# Adjusting the pressure to set the mean nearest-neighbour distance of HgCdSe2 (P-4m2)

The question was at which pressure the mean nearest-neighbour distance of HgCdSe2 (P-4m2) would reach 2.659 Å, within 0.003 Å. Calculations with PBEsol in CP2K were used to answer it. No settings other than 0, 1, 2, 3 and 4 GPa could be used for the runs.

The value obtained in the first run, at 1 GPa, was 2.642 Å.

So far the result had been too low. It is known that pressure usually brings the atoms closer together. The search therefore moved to 0 GPa, and this gave 2.659 Å. This result met the target of 2.659 Å within the tolerance, which ended the search after two runs.